A crystal with a chosen density of states near the Fermi level among crystals of space group P4mm

Among 13 crystals of space group P4mm, one with a density of states near the Fermi level of 0.251 states/eV per atom is sought. The tolerance is 0.020 states/eV per atom. Candidates are calculated one after the other with PBE in CP2K. Relaxation of the structures was done first, with rev-vdW-DF2. Known values of the mean atomic mass for the candidates are these.

```
candidate,mean atomic mass (u)
CdSnSe2,97.3
GeSnTe2,111.6
CuSn3O4,60.5
W4PCl,133.6
ZnCu3S4,48.0
MgCu3S4,42.9
Cd3SnTe2Se2,108.6
W4PI,148.9
W4PBr,141.0
CdCu3S4,53.9
CdSnTe2,121.6
CoRhSb2O6,50.1
Cr2GePbO6,48.0
```

Among crystals of space group P4mm, a higher mean atomic mass mostly goes with a higher density of states near the Fermi level. Earlier results show this. The choice of candidate follows from it.

The first candidate is CdSnSe2. Its density of states near the Fermi level comes out at 0.208 states/eV per atom. This lies below the target. The search moves to a higher mean atomic mass. The candidate is Cd3SnTe2Se2 (108.6 u), and it gives 0.255 states/eV per atom. It matches the target of 0.251 states/eV per atom. The search stops after two runs.